Finding the biaxial strain in the (001) plane that gives ScAlO3 (C2/m) a wanted static permittivity

We want to find the biaxial strain in the (001) plane at which the static permittivity of ScAlO3 (C2/m) reaches 12.03, within 0.05. To answer this, we run calculations with PBEsol in VASP. The calculations are possible at -1.6, -0.8, 0, +0.8 and +1.6 % and at no other setting.

We start at 0 % and obtain 11.94. This is too low, and one run does not show which way to move, so we make a second run at -0.8 %. It gives 11.77. The last step goes in the wrong direction, so we try +0.8 %, on the other side. This gives 12.18. Settings 0 % and +0.8 % sit next to each other, and their results enclose 12.03. Neither one is close enough, so the search ends without a match. The nearest result comes from 0 % (11.94). Interpolating linearly between them gives about +0.30 %.